Calculations with PET-MAD-S 1.6 in UPET are used to find, among 15 crystals that contain iodine, one whose formation energy equals -0.87 eV/atom within 0.04 eV/atom. One candidate is calculated at a time.

Each candidate's volume per atom has already been calculated. The values are given in the table below.

```
candidate           structure  volume per atom (Å³)
Ta2Se8I                  I422                27.843
BiSeI                    Pnma                34.992
CuAg3I4                 P-43m                33.152
CaHgI3                    R3c                40.410
InPbI3                   Cmcm                41.616
CsSnI2Br               P4/mmm                45.077
Zn2AsI                   R-3m                22.323
Cs2AlCuI6               Fm-3m                37.298
BaNa4S2I2              P4/mmm                34.329
ZnCdAsI                   R3m                30.888
CsNaPdI2Br4             I-4m2                34.512
KGeI3        cubic perovskite                40.955
TlCdI3                   Cmcm                37.241
Cs2AgBiI5Br              I4mm                42.944
Li4IN                    R-3m                15.649
```

Earlier results for crystals that contain iodine show that those with a larger volume per atom mostly have a lower formation energy. This guides the choice of the next candidate.

The search starts with Cs2AgBiI5Br, which gives -1.20 eV/atom. This result is too low. A crystal with a smaller volume per atom is therefore next. This is TlCdI3, with a volume per atom of 37.241 Å³. It gives -0.88 eV/atom. This crystal is the one that was sought, and the search ends here.